A volume per atom of 8.062 Å³, within 0.400 Å³, is the target for a search among 15 crystals that contain boron. Each candidate is calculated in turn with PET-OMAD-S in UPET.

Each candidate is listed below with its known mean atomic mass.

| candidate | structure | mean atomic mass (u) |
|---|---|---|
| Hf2BC | R-3m | 95 |
| Al2BAs2P | Imm2 | 41 |
| Sc2PbB2O7 | R32 | 36 |
| In3B3Sb5As | P3m1 | 88 |
| B6Bi | R-3m | 39 |
| GaBSbN3 | P3m1 | 41 |
| GaB3Sb2As2 | P3m1 | 62 |
| Y2GaBN4 | P3m1 | 39 |
| AlB2PN2 | P3m1 | 18 |
| CaSnBN | P4/nmm | 46 |
| InB3N4 | P-43m | 25 |
| Zr2TiB6 | R-3m | 33 |
| B4SbAsP2 | Pmm2 | 38 |
| Ta4BC | P4/mcc | 124 |
| Zr2BC2 | I4/mmm | 43 |

Among crystals that contain boron, a higher mean atomic mass has mostly gone with a larger volume per atom in earlier results. The choice of candidate is guided by this.

A value of 13.445 Å³ is calculated for the first candidate, B4SbAsP2. With the result too high, InB3N4 is calculated next, as its mean atomic mass of 25 u is lower. The value obtained is 7.994 Å³. This result is close enough to 8.062 Å³, and the crystal is taken as the one sought. In total, two runs were made.